The target is a band gap of 0.202 eV for GaInN2 (P-4m2), within 0.010 eV. The corresponding strain along [001] under uniaxial stress is located by a sequence of PBEsol calculations in Quantum ESPRESSO. The set of settings at which runs are possible is limited to 0, +1.5, +3 and +4.5 %.

The first run, at 0 %, gives 0.318 eV. The search began at an extreme of the available settings. The value obtained there was too high, which leaves only settings on one side. Of these, +1.5 % is taken next and gives 0.273 eV. From a linear estimate based on the last two runs, the target lies at about +3.9 %. The next run is therefore made at +4.5 %, the nearest available setting, and gives 0.169 eV. Linear estimation from the last two results places the target near +3.5 %. The closest setting available is +3 %, where the value is 0.223 eV. No available setting meets the tolerance. The neighbouring settings +3 % and +4.5 % bracket the target of 0.202 eV, and of these +3 % comes closest, with 0.223 eV. Interpolating linearly between them gives an estimate of about +3.6 %.